### Matching a target band gap within crystals of two elements

The task is to find, among 8 crystals of two elements, one with a band gap of 3.59 eV, to within 0.20 eV. Each candidate needs its own PBEsol+D3(BJ) calculation in PySCF. A separate r2SCAN relaxation fixed the crystal structures before this step.

The table gives the mean atomic mass, already known, for every candidate.

| candidate | mean atomic mass (u) |
|---|---|
| NaI (rock salt) | 74.9 |
| NaBr (rock salt) | 51.4 |
| SiC (zinc blende) | 20.0 |
| Ga2Te5 (I4/m) | 111.1 |
| NaF (rock salt) | 21.0 |
| InSb (zinc blende) | 118.3 |
| NaCl (rock salt) | 29.2 |
| KBr (rock salt) | 59.5 |

We pick candidates with a simple rule that holds for crystals of two elements: a higher mean atomic mass usually comes with a smaller band gap.

First you compute KBr and get 4.17 eV. The result lies above the target. You move to a higher mean atomic mass and pick Ga2Te5 (111.1 u), which yields 0.93 eV. A linear estimate from the last two results points to a mean atomic mass near 68.7 u. The closest remaining candidate is NaI (74.9 u), which yields 3.45 eV. The value is close enough to 3.59 eV, so this crystal is the answer.